Target: a mean nearest-neighbour distance of 2.700 Å for WMoTe4 (single layer), with a tolerance of 0.001 Å. We vary the biaxial strain in its plane and calculate each case with LDA in VASP. The available runs are at -1.5, -0.75, 0, +0.75 and +1.5 % only.

The first run, at 0 %, gives 2.696 Å. The current value is too low, and stretching a crystal usually moves its atoms apart. So the next run uses +1.5 %. The result is 2.705 Å.

Drawing a line through the last two points puts the target near +0.67 %. We take +0.75 %, the closest option, and get 2.700 Å. So +0.75 % does it, giving 2.700 Å. In total we needed three runs.